Aim: among 10 films that contain aluminium, find one with an electron affinity of 4.613 eV (tolerance 0.040 eV). Each candidate is calculated in turn with LDA, using GPAW. These calculations use geometries relaxed earlier with PBEsol.

Earlier calculations already give the band gap of every candidate. Listed below.

| candidate | crystal structure | film | band gap (eV) |
|---|---|---|---|
| Al2B3SbN6(11-20) | – | 9 Å, Sb at the surface | 3.001 |
| AlAs(10-10) | – | 14 Å, As at the surface | 1.417 |
| AlGaO3(100) | C2/m | 17.7 Å | 3.127 |
| AlInP2(11-20) | R3m | 6.0 Å | 0.518 |
| AlP(11-20) | wurtzite | 17.4 Å | 1.721 |
| Al2InAsP2(11-20) | P3m1 | 6.0 Å | 0.476 |
| Al4As3N(10-10) | – | 14 Å, N at the surface | 0.825 |
| AlAuTe2(11-20) | P3m1 | 8.8 Å | 1.131 |
| GaAlAs2(11-20) | – | 8 Å, As at the surface | 1.011 |
| AlGaPN(11-20) | P3m1 | 5.3 Å | 0.952 |

Guide for the search: among films that contain aluminium, the band gap and the electron affinity have mostly moved in opposite directions in earlier results, a larger band gap going with a smaller electron affinity.

Began with AlAs(10-10) and got 3.991 eV. Too low, so next a crystal with a smaller band gap: Al4As3N(10-10) (band gap 0.825 eV), which gives 4.177 eV. The value is too low, so the next pick has a smaller band gap. Al2InAsP2(11-20), with 0.476 eV, gives 5.053 eV. Linear estimate from the last two results: target near a band gap of 0.651 eV. Closest remaining candidate is AlInP2(11-20) (0.518 eV). Result: 5.024 eV. Search finished after four runs with no match. On the present results and the search rule, the band gap wanted lies between 0.518 eV and 0.825 eV. The untried candidates all fall outside that range. Of those calculated, AlInP2(11-20) came closest, at 5.024 eV.